Our question is which of 9 crystals of space group Pm has a minimum direct gap equal to 3.2 eV, within a tolerance of 0.1 eV. We answer it by calculating one candidate at a time, with rev-vdW-DF2 in CP2K 2026.2. It should be mentioned that the crystal structures were taken from an earlier relaxation with PBE. For every candidate the mean atomic mass is already known, as listed in the following table.

```
candidate	mean atomic mass (u)
SiGe	50
Si5GeN8	23
ScAl2InN4	34
Ga3BSb4N8	51
Ge2SnN4	46
SiGe5N8	36
Al4Ga3BN8	27
Ga3In4BN8	49
Sc4Ga3BN8	32
```

For crystals of space group Pm, earlier results suggest a simple rule: where the mean atomic mass is higher, the minimum direct gap is mostly smaller. We let this rule guide the search. To begin with, we calculate Ge2SnN4 and find a minimum direct gap of 0.9 eV. We are below the target, so we look for a lower mean atomic mass. The choice falls on Al4Ga3BN8, with 27 u, which gives 3.0 eV. The last two results define a straight line, which reaches the target at a mean atomic mass of approximately 25 u. The remaining candidate nearest to this is Si5GeN8, with 23 u, and it gives 4.2 eV. In summary, the search closes without a result. The results so far and the guiding rule point to a mean atomic mass between 23 u and 27 u, but no untried candidate lies in that range. Across three runs, the closest value was 3.0 eV, obtained for Al4Ga3BN8.